# Finding the strain along [110] under uniaxial stress that gives CdTe (rock salt) a target volume per atom

The aim is to find the strain along [110] under uniaxial stress at which CdTe (rock salt) has a volume per atom of 26.96 Å³ (tolerance 0.01 Å³). Calculations were run with PBEsol in VASP 6.6.1. The available settings are limited to -2.25, -1.5, -0.75 and 0 %.

The first run, at 0 %, gives 27.04 Å³.

It is known that stretching a crystal usually gives it more volume. As the value at this point was too high, -1.5 % was chosen next and returned 26.93 Å³.

A straight line through the last two runs reaches the target at about -1.09 %. The nearest available setting is -0.75 %, which gives 26.98 Å³.

The search ends without a match. The target of 26.96 Å³ lies between the results for -1.5 % and -0.75 %, which are neighbours among the available settings, yet both are outside the tolerance. -0.75 % comes closest with 26.98 Å³. Interpolating linearly gives roughly -1.05 %.

The table below lists every run described above, in the order in which they were carried out.

| strain (%) | volume per atom (Å³) |
|---|---|
| 0 | 27.04 |
| -1.5 | 26.93 |
| -0.75 | 26.98 |